Target: a volume per atom of 12.72 Å³ for TiAl2CoNi2 (P3m1), within 0.04 Å³. Variable: biaxial strain in the (0001) plane. Method: PBE in VASP 6.6.1. Runs can be made only at 0, +1, +2 and +3 %. Settings in between cannot be run.

The first run is at 0 %. It gives 12.43 Å³. Because stretching a crystal usually gives it more volume and the current value is too low, the next setting to try is +1 %. This yields 12.61 Å³. By a linear estimate the target lies near +1.6 %. The nearest setting available is +2 %. Result: 12.79 Å³. No setting meets the tolerance. +1 % and +2 % are neighbouring settings. The target 12.72 Å³ lies between their results, but neither result is close enough. The closer one is +2 %, with 12.79 Å³. A straight line between the two results reaches the target at about +1.6 %.